The task is to find a pressure for Au5HCl4 (I4/mmm). At that pressure, the volume per atom should be 20.450 Å³, within 0.200 Å³. Calculations with r2SCAN+D3(BJ) in the unnamed plane-wave code answer this. The settings at which a calculation may be performed are restricted to 0, 1.5, 3 and 4.5 GPa.

Start at 3 GPa. The result is 21.104 Å³. So far the result was too high. It is known that pressure lowers the volume per atom. That pointed to 4.5 GPa as the next setting. The run gave 20.381 Å³. This is within the tolerance. The search ends here.